### V7Ru (I4/mmm): finding the strain along [001] under uniaxial stress for a given Sommerfeld coefficient

Search for the strain along [001] under uniaxial stress that brings the Sommerfeld coefficient of V7Ru (I4/mmm) to 2.82 mJ/(K²·mol of atoms), within 0.04 mJ/(K²·mol of atoms). The values are calculated with PBEsol+DMFT in w2dynamics. Structures: relaxed first with r2SCAN, a separate method. The DMFT results are for the paramagnetic state at 600 K. Runs can be made only at -4.5, -3, -1.5 and 0 %. Settings in between cannot be run.

A first calculation at 0 % yields 3.47 mJ/(K²·mol of atoms). A value that is too high at an end setting leaves one direction open. The search takes that direction. -3 % gives 2.83 mJ/(K²·mol of atoms). The tolerance is met. The search stops here.